Our task concerns Ba2ZrTiO6 (Fm-3m). We look for the pressure at which its minimum direct gap is 3.94 eV, within 0.01 eV. The calculations use HSE06 and run in VASP 6.6.1. Keep in mind how the structures were prepared. They were relaxed earlier with PBE. Only the following settings can be chosen for a run: 0, 2.5, 5, 7.5 and 10 GPa.

The first run is at 0 GPa. It gives 3.80 eV.
A result that is too low at the outermost setting leaves only one direction open. The subsequent run therefore used 2.5 GPa, for which the value was 3.85 eV.
From the last two runs, a linear estimate gives about 7.0 GPa. The nearest available setting is 7.5 GPa. It yields 3.94 eV.
This result is within the tolerance. No more runs are needed.

Every run we made so far appears in the table below. The runs are listed from first to last.

```
pressure (GPa)  minimum direct gap (eV)
0                                  3.80
2.5                                3.85
7.5                                3.94
```